### Crystals that contain phosphorus: looking for a chosen effective electron mass

The question now is which of 12 crystals that contain phosphorus has an effective electron mass of 0.36 mₑ, to within 0.01 mₑ. I calculate the effective electron mass with r2SCAN+rVV10 in VASP, one candidate at a time. I should add that the structures themselves were relaxed earlier with PBEsol, not with the method used for these values. Here is the minimum direct gap of each candidate, as found in earlier calculations.

| candidate | structure | minimum direct gap (eV) |
|---|---|---|
| ZnGeP2 | I-42d | 1.56 |
| Al2AsP | R3m | 2.53 |
| AuAsP2O7 | C2 | 2.70 |
| In4AsP3 | P3m1 | 0.78 |
| Al4Sb2AsP | Cm | 1.29 |
| NaAsPI | P4mm | 1.48 |
| AlGa5P6 | P3m1 | 1.82 |
| AlIn2AsP2 | P3m1 | 1.51 |
| GaInP2 | P3m1 | 1.05 |
| BP | wurtzite | 2.93 |
| Ga5SbAs2P2 | I-4m2 | 0.86 |
| SrLiP | P-62m | 1.63 |

Among crystals that contain phosphorus, a larger minimum direct gap has mostly gone with a larger effective electron mass in earlier results, so I let that steer the search.

1. For SrLiP, the first candidate, I find 0.38 mₑ.
2. That is too high, so I turn to a crystal with a smaller minimum direct gap: AlIn2AsP2, at 1.51 eV. It gives 0.10 mₑ.
3. Since the value lies below the target, I choose a crystal with a larger minimum direct gap. This is ZnGeP2 (1.56 eV), which gives 0.36 mₑ.

That is within the tolerance, so this is the crystal I was looking for.